Which of 12 films that contain titanium has a surface energy of 0.371 J/m², within 0.040 J/m²? Candidates are calculated one by one with CHGNet 0.3.0 in the chgnet package.

Mean nearest-neighbour distance of the candidates, from earlier calculations:

| candidate | crystal structure | film | mean nearest-neighbour distance (Å) |
|---|---|---|---|
| ZrTi2C3(10-10) | P-3m1 | 8.2 Å | 2.074 |
| TiVO4(100) | I-4m2 | 3.8 Å | 1.855 |
| ZrTiN2(11-20) | R-3m | 6.2 Å | 2.051 |
| TiNbO4(100) | I-4m2 | 7.9 Å | 1.927 |
| Hf2TiN3(001) | Immm | 4.7 Å | 2.136 |
| TiPdGe(10-10) | P-62m | 13.2 Å | 2.569 |
| ZrTi4N5(001) | I4/m | 6.5 Å | 2.090 |
| ZrTiO4(100) | I-4m2 | 5.9 Å | 1.914 |
| Sr2TiSnO6(100) | I4/m | 8.5 Å | 2.056 |
| TiSi2(001) | Fddd | 10.6 Å | 2.537 |
| TiSi(001) | Pnma | 10.0 Å | 2.458 |
| SrTiO3(100) | I4/mcm | 8.3 Å | 2.017 |

Among films that contain titanium, earlier results link a larger mean nearest-neighbour distance to a higher surface energy in most cases. The search uses this to pick the next candidate.

ZrTiO4(100) is run first and gives 0.551 J/m².

Result too high. Next candidate TiVO4(100), mean nearest-neighbour distance 1.855 Å, smaller than before. Result 0.363 J/m².

0.363 J/m² for TiVO4(100) is within tolerance. Two runs in all.